The aim is to find the pressure at which CoNi6PtSi8 (Pm) has a density of 7.081 g/cm³, within 0.020 g/cm³. Each run is a PET-OMat-S calculation in UPET. Calculations are limited to 0, 2.5, 5 and 10 GPa.

The first run, at 0 GPa, gives 6.900 g/cm³. Because pressure raises the density, a value that is too low calls for a move toward 5 GPa. That run gives 7.094 g/cm³. That meets the target of 7.081 g/cm³. Search complete. Exactly 7.081 g/cm³ corresponds to roughly 4.66 GPa, interpolated between the runs.